The aim is to find the biaxial strain in the (001) plane at which the in-plane stress of GaAlN2 (Cm) reaches −7.7 GPa, within 0.7 GPa. Calculations with PBE in VASP are used to answer this. Runs can be performed at -2, -1, +1 and +2 %, and at no settings in between.

We start at +1 %, where the calculation yields 3.5 GPa. At this point the result is too high. It is known that more stretching needs more tensile stress. This points the search toward −1 %, where the value is −3.7 GPa. A linear estimate from the last two results places the target near −2.1 %, so the next run is at −2 %, the closest available setting. It yields −7.6 GPa. This meets the target of −7.7 GPa within the tolerance, so the search stops after three runs.